Aim of this series: the biaxial strain in the (0001) plane giving MnFe2Ni9 (P-3m1) a strain normal to the plane of 0.85 % within 0.08 %, found from runs with PBEsol in VASP. We could run the calculations at -1.5, -0.75, +0.75 and +1.5 %, and at no other settings.

Started at +1.5 %. Result: -0.84 %. The value so far was too low. Since a crystal that is stretched in a plane usually gets thinner across it, the next run used +0.75 %, on the side this pointed to, and gave -0.42 %. Fitting a straight line to the last two runs gave about -1.52 %. The closest setting on hand, -1.5 %, was run next and gave 0.85 %. That met the target within the tolerance. The search was closed after three runs.